### Search among crystals that contain yttrium for a crystal with the wanted effective hole mass

The goal is an effective hole mass of 0.47 mₑ, with a tolerance of 0.06 mₑ. We go through 8 crystals that contain yttrium one at a time and calculate the effective hole mass with PBE in VASP 6.6.1.

The following table lists the band gap for each candidate, taken from earlier calculations.

| candidate | structure | band gap (eV) |
|---|---|---|
| LaYZnO4 | I4mm | 0.735 |
| Y2TaNbO8 | P2 | 3.563 |
| YAlIn2N4 | P3m1 | 0.743 |
| YAlGa2N4 | Cmm2 | 1.566 |
| La2YNbO7 | Ama2 | 2.993 |
| YAlGa2N4 | I-4m2 | 0.311 |
| YGaO3 | R-3c | 3.710 |
| RbCaYTe3 | Cmcm | 1.385 |

For crystals that contain yttrium, earlier results indicate that the band gap and the effective hole mass mostly rise together. The search therefore picks candidates by their band gap.

The first candidate is Y2TaNbO8, with an effective hole mass of 1.87 mₑ.

Too high, so we turn to LaYZnO4, whose band gap of 0.735 eV is smaller. It gives 0.71 mₑ.

To bring the result down toward the target, we choose a smaller band gap: YAlGa2N4 (I-4m2) with 0.311 eV, giving 0.23 mₑ.

The search closes without a result after three runs. To reach 0.47 mₑ, the crystal needs band gap between 0.311 eV and 0.735 eV, according to the results so far and the search rule. The untried candidates all fall outside that range. Of the computed crystals, YAlGa2N4 (I-4m2) gives the closest value, 0.23 mₑ.